Finding which of the 12 crystals that contain tungsten has a mean nearest-neighbour distance of 2.060 Å, within 0.030 Å, meant calculating the candidates one after the other, which I did with MACE-MPA-0 in MACE 0.3.16. The table below lists the mean atomic mass of each candidate, which was already known.

```json
[
  {"candidate": "WMoO6", "structure": "P4/n", "mean atomic mass (u)": 47.0},
  {"candidate": "ErWO4", "structure": "Cmmm", "mean atomic mass (u)": 69.2},
  {"candidate": "ReWO6", "structure": "P4/mmm", "mean atomic mass (u)": 58.3},
  {"candidate": "FeNiW4B4", "structure": "C2/m", "mean atomic mass (u)": 89.3},
  {"candidate": "Nb2W2C3N", "structure": "Fmm2", "mean atomic mass (u)": 75.4},
  {"candidate": "Al3WN4", "structure": "P-6m2", "mean atomic mass (u)": 40.1},
  {"candidate": "Re2WMoO12", "structure": "P4mm", "mean atomic mass (u)": 52.8},
  {"candidate": "TaW6N7", "structure": "R-3", "mean atomic mass (u)": 98.7},
  {"candidate": "WMo3C4", "structure": "Imm2", "mean atomic mass (u)": 65.0},
  {"candidate": "Nb6WC2N5", "structure": "P3m1", "mean atomic mass (u)": 59.7},
  {"candidate": "CsW2P2", "structure": "I4/mmm", "mean atomic mass (u)": 112.5},
  {"candidate": "TaAl4W", "structure": "Imma", "mean atomic mass (u)": 78.8}
]
```

Earlier results for crystals that contain tungsten show that those with a higher mean atomic mass mostly have a larger mean nearest-neighbour distance, and I used this to guide the choice. The first candidate was TaW6N7, with a mean nearest-neighbour distance of 2.132 Å. This was too high, which called for a lower mean atomic mass. I chose FeNiW4B4 at 89.3 u, and the result was 2.100 Å. A straight line through the last two results puts the target at a mean atomic mass of about 77.5 u. Of the crystals left, TaAl4W comes nearest, at 78.8 u, and it gave 2.684 Å. The result for TaAl4W moved away from the target, against the rule of thumb, so the mean atomic mass is clearly not all that counts. I carried on with the search from there. To bring the value down, the next candidate needed a lower mean atomic mass, so I took Al3WN4 (40.1 u), which gave 2.065 Å. That matches 2.060 Å, so this crystal is the one the search was after.